# Choosing among point defects in crystals that contain gallium by change in volume per atom

In this exercise, the change in volume per atom of 11 point defects in crystals that contain gallium is calculated one candidate at a time, using GFN1-xTB in tblite 0.8.0, until one comes within 0.200 % of 1.303 %.

Earlier calculations give the distance to the site's neighbours of each candidate, as listed in the table below.

```
candidate    crystal structure                      defect  mean distance to neighbours (Å)
AlGa2As2P                I-4m2  Zn-doped, cell of 30 atoms                            2.548
Ga2In3As4P                 R3m  Pb-doped, cell of 30 atoms                            2.695
Al2Ga3SbAs4                R3m  Cd-doped, cell of 30 atoms                            2.677
Al2Ga2As3P               P-4m2   N-doped, cell of 32 atoms                            2.058
AlGa5As6                    R3   S-doped, cell of 24 atoms                            2.489
Al5GaAs6                  Pmm2   C-doped, cell of 24 atoms                            2.067
Al5GaP6                     Cm  Se-doped, cell of 36 atoms                            2.525
Ga3InAs4                  P3m1   P-doped, cell of 48 atoms                            2.450
AlGaAsP             I2_12_12_1  Te-doped, cell of 32 atoms                            2.692
Al2Ga3As2P3                 Cm                    16.7% Hg                            2.671
Ga5In2As2P5                R3m                    16.7% Se                            2.550
```

To guide the choice, we rely on earlier results for point defects in crystals that contain gallium: where the distance to the site's neighbours is larger, the change in volume per atom is mostly larger as well.

The first candidate is Al2Ga3As2P3 with 16.7% Hg, whose change in volume per atom comes out at 1.754 %.

The result is above the target, so we move to a crystal with a smaller distance to the site's neighbours. We choose Ga5In2As2P5 with 16.7% Se (2.550 Å), which gives 1.393 %.

This crystal meets the requirement, so no further candidates need to be checked.